# Which biaxial strain in the (100) plane sets the volume per atom of CuO (P4_2/mmc) to a given value

The aim is the biaxial strain in the (100) plane at which CuO (P4_2/mmc) has a volume per atom of 11.395 Å³ (tolerance 0.020 Å³). Runs were done with SevenNet-0 in SevenNet. There are no runs outside 0, +1.5, +3 and +4.5 %, so intermediate settings cannot be checked.

Starting at 0 % gives 11.107 Å³. Current result: too low. Stretching a crystal usually gives it more volume, so the correction points one way, and +1.5 % is the next run. It gives 11.234 Å³. A straight-line estimate through the last two runs gives about +3.4 %. Running the nearest setting, +3 %, yields 11.386 Å³. The target was 11.395 Å³, and this result is within the tolerance, which ends the search.

The table below lists every run from this procedure in the order it was carried out.

```
strain (%)  volume per atom (Å³)
0                         11.107
1.5                       11.234
3                         11.386
```